Among 10 crystals of space group P-62m, a crystal with a maximum zone-centre phonon frequency without LO shift of 301.5 cm⁻¹, within 8.0 cm⁻¹, is sought. Calculations with SevenNet-0 in SevenNet 0.13.0 are carried out for one candidate after another. The candidates are listed below together with their known mean atomic mass.

| candidate | mean atomic mass (u) |
|---|---|
| Zr6Ga2Ag | 88 |
| FeCo2MoP2 | 55 |
| Zr3Co3Si2Ge | 64 |
| BaLiBi | 118 |
| Hf3Co3Si2Ge | 93 |
| Hf5Cd | 167 |
| Co3W3Si2Ge | 95 |
| TiReGe | 102 |
| Zr10Al3P3 | 68 |
| Ti3Co3Si2Ge | 50 |

In the earlier results for crystals of space group P-62m, the maximum zone-centre phonon frequency without LO shift was mostly lower for crystals whose mean atomic mass is higher. This trend guided the order in which candidates were examined.

The first candidate is Ti3Co3Si2Ge, and its maximum zone-centre phonon frequency without LO shift comes out as 360.5 cm⁻¹.

The last value lies above the target. Moving to a higher mean atomic mass, Zr10Al3P3 (68 u) is calculated, and 305.5 cm⁻¹ is obtained.

The target of 301.5 cm⁻¹ is matched within the tolerance by this crystal, and the search was closed after two runs.